Which of 11 films with (11-20) faces has an electron affinity of 3.34 eV, within 0.08 eV? The electron affinity is calculated with PBE in VASP 6.6.1, one candidate at a time.

Earlier calculations give the band gap for each candidate, as listed below.

```
candidate         crystal structure                     film  band gap (eV)
Ga3Sb2As(11-20)                P3m1                    4.3 Å            1.1
Si2GeSn(11-20)                  R3m          6.2 Å, H-capped            1.4
Al4AsP3(11-20)                  R3m                    7.9 Å            1.3
Ga2AsN(11-20)                   R3m                    5.5 Å            0.3
LiO(11-20)                 P6_3/mmc                    7.9 Å            1.9
GaAlSb2(11-20)                  R3m                   11.0 Å            0.6
Ge(11-20)                  P6_3/mmc          8.1 Å, H-capped            1.3
InAuTe2(11-20)                 P3m1                    4.6 Å            1.6
Cs2RbTlI4(11-20)                  –  11 Å, Tl at the surface            3.5
MgZn4Te5(11-20)                 R3m                    6.6 Å            1.8
Y2SO2(11-20)                  P-3m1                    3.8 Å            2.7
```

Earlier results for films with (11-20) faces show that those with a larger band gap mostly have a smaller electron affinity. This guides the choice of the next candidate.

The search starts with GaAlSb2(11-20), which gives 4.07 eV. Since the value is too high, Si2GeSn(11-20) is chosen next for its larger band gap, 1.4 eV. It gives 3.36 eV. That matches the target of 3.34 eV, so this is the crystal sought. The search stops here.